The question is at which share of Os replaced by Ru the linear thermal expansion coefficient at 300 K of Al2Os (I4/mmm) reaches 7.84 ×10⁻⁶/K, within 0.06 ×10⁻⁶/K. It is answered by PET-OMAD-S calculations in UPET 0.3.1. No settings other than 0, 25, 50, 75 and 100 % are accessible for the runs.

First, 75 % is tried. This gives 8.67 ×10⁻⁶/K. The result is too high, and the direction cannot be told from a single run. At 100 %, 8.95 ×10⁻⁶/K is then found. About 1 % is obtained as a linear estimate from the last two runs. 0 % is the nearest setting available, and 7.81 ×10⁻⁶/K is found there. With this, the target of 7.84 ×10⁻⁶/K is met within the tolerance, and the search is ended.